Aim: to find which of 12 crystals of space group Fmm2 has a shear modulus of 52.04 GPa, within 1.00 GPa. The shear modulus is calculated with PBEsol in VASP, one candidate at a time. Earlier calculations give the following values of volume per atom for the candidates.

```
candidate      volume per atom (Å³)
Al2Ga2SbAs3                   24.24
Si2GeSn                       25.26
Zn2Cd2SeS3                    22.66
Al3Cu2Sn                      15.82
Si3Sn                         24.54
MgCu2SiSe2S2                  19.85
Al2GaInSb2As2                 27.09
GaAgHg2Se2S2                  24.82
CsRbPt3S4                     25.67
Si3Ge                         21.81
Si3Pb                         25.56
Cs2TeBr3Cl3                   33.79
```

Among crystals of space group Fmm2, earlier calculations indicate that a larger volume per atom usually goes with a lower shear modulus, and the search is guided accordingly. Cs2TeBr3Cl3 is calculated first, giving a shear modulus of 6.24 GPa. Too low. Moving to a smaller volume per atom, the search takes Si3Ge, whose volume per atom is 21.81 Å³, and obtains 43.52 GPa. A straight line through the last two results puts the target at a volume per atom of about 19.07 Å³. Of the remaining candidates, MgCu2SiSe2S2 (19.85 Å³) comes nearest, and it gives 26.70 GPa. The result for MgCu2SiSe2S2 moved away from the target, contrary to the working rule, so the volume per atom is not all that counts. The search continues. Since the value lies below the target, Al3Cu2Sn is chosen for its smaller volume per atom of 15.82 Å³. Its result is 52.60 GPa. The search stops at Al3Cu2Sn, whose result of 52.60 GPa meets the target. Total: four runs.